The task is to find the strain along [100] under uniaxial stress at which the mean nearest-neighbour distance of Al5InAs3P3 (P1) reaches 2.3993 Å, within 0.0004 Å. We answer it with GFN1-xTB calculations in tblite. Here the available settings are 0, +1.2, +2.4 and +3.6 %, and results exist for no others.

The search opens with a run at +1.2 %, which gives 2.3968 Å.
The result up to now is too low. It is known that stretching a crystal usually moves its atoms apart, so the setting should be changed in that sense, and we therefore try +2.4 %, obtaining 2.3992 Å.
Since this lies within the tolerance of the target value, we stop here, having made two runs in total.